For Si (R-3), we search for the pressure that brings the mean nearest-neighbour distance to 2.337 Å. A result within 0.002 Å counts as a match. The method is SCC-DFTB, and the program is DFTB+. The runs are limited to 0, 2.5, 5 and 7.5 GPa.

The first run is at 0 GPa. It gives 2.373 Å. It is known that pressure usually brings the atoms closer together. The current value is too high, so the next setting was 2.5 GPa. This run gave 2.364 Å. The last step helped, but it was too small. The next run is at 5 GPa, further on. It gives 2.353 Å. Fitting a straight line to the last two runs, we expect the target at about 8.6 GPa. We run at 7.5 GPa, as close as we can get. The result is 2.337 Å. So the target of 2.337 Å is met within the tolerance. It took four runs.